Which pressure brings the lattice parameter a of TiC (rock salt) to 4.235 Å? We accept anything within 0.003 Å. To find out, we run PBEsol in VASP. There are runs at 0, 3, 6 and 12 GPa. Those are the only settings we can use.

We start at 0 GPa. The result is 4.295 Å. Right now we are too high. From physics, pressure usually shortens the lattice parameters. So the next run should use 3 GPa. That run gives 4.279 Å. From a straight line through the last two runs, the target sits at roughly 11.2 GPa. Running at 12 GPa, the closest option, gives 4.235 Å. That result falls inside the tolerance. The search ends here, with three runs in total.